A search among point defects in crystals that contain gold for a given change in volume per atom

A change in volume per atom of -0.80 %, within 0.10 %, is sought among 9 point defects in crystals that contain gold, calculating the candidates one by one with EAM in LAMMPS 22 Jul 2025.

The following table gives, for each candidate, the distance to the site's neighbours obtained in earlier calculations.

\begin{tabular}{lrrr}
\hline
candidate & crystal structure & defect & mean distance to neighbours (Å) \\
\hline
Cu3Au & P-6m2 & 11.1\% Pt & 2.682 \\
AgAuPd2 & P2/m & Pt-doped, cell of 32 atoms & 2.800 \\
FeAuPd6 & P4/mmm & Pt-doped, cell of 32 atoms & 2.751 \\
Au & bcc & Ta-doped, cell of 32 atoms & 2.818 \\
AgAu2Pd & P2/m & 25\% Mg & 2.866 \\
Au2Pb & Imma & Cu-doped, +2.4\% biaxial strain in the (110) plane, cell of 36 atoms & 2.779 \\
AuPt & WC type & Cu-doped, cell of 36 atoms & 2.787 \\
AgAu3 & Cu3Au type & Pb-doped, cell of 32 atoms & 2.999 \\
Au3Pt5 & I4/mmm & Pd-doped, cell of 32 atoms & 2.797 \\
\hline
\end{tabular}

Since earlier results for point defects in crystals that contain gold mostly pair a larger distance to the site's neighbours with a larger change in volume per atom, the search is steered accordingly.

For Pt-doped FeAuPd6, the first candidate, the change in volume per atom comes out as -0.54 %. Since the result lies above the target, the next candidate should have a smaller distance to the site's neighbours. The choice is Cu3Au with 11.1% Pt (2.682 Å), giving -0.86 %. The result meets the target of -0.80 % within the tolerance, so this is the crystal sought.